**In3Ag5O4 (C2/m): finding the pressure that gives the wanted lattice parameter b**

I want to know at which pressure the lattice parameter b of In3Ag5O4 (C2/m) reaches 6.05 Å, within 0.01 Å. I answer this with PBEsol calculations in the unnamed code. The available runs cover 0, 3, 6 and 12 GPa and nothing in between.

My first calculation is at 0 GPa. It gives 6.24 Å. With the value too high, I used what is known from physics: pressure usually shortens the lattice parameters. That pointed me to 3 GPa, and the run gave 6.19 Å. The linear estimate from the last two points is 11.4 GPa. I take 12 GPa as the nearest available setting. It gives 6.05 Å. That is within the tolerance, so I ended the search here after three runs.